The question here is at which pressure the lattice parameter a of MgTi2O5 (Cmcm) reaches 3.602 Å, within 0.001 Å. We answer it with rigid-ion Morse calculations in LAMMPS. Only a fixed set of settings is available for runs, namely 0, 3, 6 and 9 GPa.

Our first run is at 0 GPa, with a result of 3.625 Å. Running 6 GPa next gives 3.610 Å. The choice of side comes from the fact that pressure usually shortens the lattice parameters, and the value before it was too high.

A straight line through the last two runs reaches the target at about 9.2 GPa. The nearest available setting is 9 GPa, which gives 3.602 Å. This falls inside the tolerance, so the search is finished.